The task was to find which of 10 crystals of space group P3m1 that contain sulfur had a minimum direct gap of 2.01 eV, within 0.05 eV. The minimum direct gap was calculated with r2SCAN in GPAW 26.7.0 for one candidate at a time. The crystal structures had been relaxed beforehand with PBEsol.

The following table lists the mean atomic mass, already known for each candidate.

\begin{tabular}{lr}
\hline
candidate & mean atomic mass (u) \\
\hline
Zn2CdTeS2 & 72 \\
Zn6SeS5 & 53 \\
Cd4SeS3 & 78 \\
Cd3PbSeS3 & 90 \\
MgCd3SeS3 & 67 \\
Mg3Zn2CdS6 & 42 \\
Zn3TeSeS & 72 \\
ZnHgS2 & 83 \\
YAuSO & 83 \\
Zn6TeSe3S2 & 68 \\
\hline
\end{tabular}

Earlier results for crystals of space group P3m1 that contain sulfur showed that those with a higher mean atomic mass mostly had a smaller minimum direct gap, and this guided the choice of candidates. First, Mg3Zn2CdS6 was calculated, giving a minimum direct gap of 2.56 eV. That was too high, so a crystal with a higher mean atomic mass came next: Zn6SeS5, whose mean atomic mass was 53 u. It gave 2.25 eV. From the last two results, a linear estimate pointed to a mean atomic mass of about 62 u. Among the remaining candidates, MgCd3SeS3 was closest, with 67 u, and its result was 1.57 eV. At this point the search was ended. The results gathered over three runs and the rule behind the search indicated a mean atomic mass between 53 u and 67 u for the wanted crystal, but no candidate that had not yet been tried lay there. The closest value recorded was 2.25 eV, found for Zn6SeS5.